The density of crystals of three elements and the search for a given value

The question was which of 9 crystals of three elements has a density of 5.979 g/cm³, within 0.200 g/cm³. The density had to be calculated with PBE in VASP for one candidate at a time. Each candidate's mean atomic mass, known in advance, is given below:

```
candidate  structure  mean atomic mass (u)
In3PN2         P-3m1                  67.2
NaPdC         P4/mmm                  47.1
Ti2BN         P6/mmm                  30.1
MgBe2F4         Cmme                  16.9
Hf3Si2F        P-6m2                 101.8
Ga2SnO2         Immm                  58.0
CrSiS           P3m1                  37.4
MgSb4Se        F-43m                  98.4
ScSiS4        P4/mmm                  33.5
```

For crystals of three elements, earlier results indicate that the density is mostly higher where the mean atomic mass is higher. The choice of candidates followed this.

1. The search began with ScSiS4, which gave 2.689 g/cm³.
2. To bring the value up, the next crystal needed a higher mean atomic mass. I took Ga2SnO2, with 58.0 u, and the result was 5.858 g/cm³.

This is the crystal sought. The search took two runs in total.